The search covers 12 crystals that contain carbon, with the goal of a bulk modulus of 117 GPa to within 8 GPa. Candidates are calculated one by one with PET-OMat-S as implemented in UPET.

The following table summarizes the volume per atom of the candidates, as obtained in earlier calculations.

```
candidate           volume per atom (Å³)
Ta2AlC (R3m)                      14.527
Zr2W2C3 (R3m)                     12.836
GeSn2C (P6_3mc)                   22.813
ZrTiInC (P-6m2)                   16.916
TiMoCN (R3m)                      10.080
Mn4Sn2CN (P-3m1)                  12.565
Ti2AlMoC2 (P6_3mc)                12.481
NbW3C4 (Imm2)                     10.836
MoSiC2 (P6_3mc)                   11.616
HfSi5Ge2C4 (Pmm2)                 14.456
Ga2CS (P3m1)                      16.504
Zr2Hf2CN3 (R3m)                   12.142
```

In earlier results for crystals that contain carbon, those with a larger volume per atom mostly had a lower bulk modulus. The search relies on this trend when choosing candidates. Starting with Ti2AlMoC2, the search obtains a bulk modulus of 178 GPa. Since the result is above the target, a crystal with a larger volume per atom is chosen next. This is Ta2AlC, whose volume per atom is 14.527 Å³, and its result is 188 GPa. With Ta2AlC, the result moves away from the target rather than toward it. The volume per atom is evidently not all that counts, and further candidates are needed. Because the last result is too high, the search moves to a crystal with a larger volume per atom, namely ZrTiInC (16.916 Å³). The result is 112 GPa. This is close enough to the target of 117 GPa, and the search among the crystals ends here.